### Search for a target elastic constant C12 among crystals that contain fluorine

Calculations with SevenNet-0 in SevenNet, carried out for one candidate at a time, are used to find which of 8 crystals that contain fluorine has an elastic constant C12 of 32.49 GPa within 1.00 GPa. The table below lists the volume per atom of each candidate, taken from earlier calculations.

| candidate | volume per atom (Å³) |
|---|---|
| LiMg5O3F5 (R3m) | 11.34 |
| Ca2PbF6 (P-3m1) | 15.17 |
| LuYO2F2 (R3m) | 12.96 |
| SrCaNF (R3m) | 17.70 |
| ThRb2F6 (P-62m) | 18.10 |
| Li4FeF7 (F-43m) | 12.57 |
| NaScF4 (R-3m) | 12.70 |
| Cs2ScInF6 (Fm-3m) | 20.99 |

Earlier results for crystals that contain fluorine show that those with a larger volume per atom mostly have a lower elastic constant C12. This trend guides the choice of candidates. The search begins with NaScF4, whose elastic constant C12 comes out as 60.36 GPa. A result above the target calls for a crystal with a larger volume per atom. The next candidate, SrCaNF (17.70 Å³), gives 44.74 GPa. The value lies above the target. The search therefore moves to ThRb2F6, with a larger volume per atom of 18.10 Å³, and obtains 32.34 GPa. This crystal is therefore the one sought, and the search ends.